### Finding the share of Na replaced by Li that gives NaH (rock salt) the desired density

Calculations with PBEsol in GPAW were used to determine at which share of Na replaced by Li the density of NaH (rock salt) comes to 1.332 g/cm³, within 0.030 g/cm³. Runs are available at 0, 25, 50, 75 and 100 % and at no other settings, which means the setting in question can only be one of these.

The first run, at 100 %, gives 0.823 g/cm³.

With the first run placed at an extreme setting and its result too low, the remaining choices all lay on one side of it. The search therefore continued with 75 %, and the result there was 1.030 g/cm³.

A straight line through the last two runs reaches the target at about 39 %, so the nearest available setting, 50 %, is taken next and gives 1.197 g/cm³.

Drawing a straight line through the two most recent points puts the target at roughly 30 %, and the run at 25 %, the nearest available setting, yields 1.339 g/cm³.

This satisfies the tolerance, and the search is complete.